## Which of the crystals of two elements has the wanted Young's modulus

This entry looks for a Young's modulus of 97.94 GPa, to within 7.00 GPa, among 9 crystals of two elements, calculating one candidate at a time with revPBE+D3(BJ) in Quantum ESPRESSO. The table below collects the volume per atom of each candidate, known from previous calculations.

\begin{tabular}{lr}
\hline
candidate & volume per atom (Å³) \\
\hline
Li3Au (Fm-3m) & 13.421 \\
Li3Cd (Fm-3m) & 15.880 \\
HgSe (zinc blende) & 29.150 \\
BaO (rock salt) & 21.469 \\
ZnCl2 (P4\_2/nmc) & 23.524 \\
MgO (rock salt) & 9.234 \\
HgTe (zinc blende) & 34.813 \\
ZnTe (zinc blende) & 27.745 \\
CaO (rock salt) & 13.646 \\
\hline
\end{tabular}

Guiding the choice: in earlier results for crystals of two elements, those with a larger volume per atom mostly had a lower Young's modulus. Starting with CaO, the result is 192.48 GPa. Too high. Next is BaO, which has a larger volume per atom (21.469 Å³), giving 94.96 GPa. That matches the target within tolerance, and the search ends with this crystal.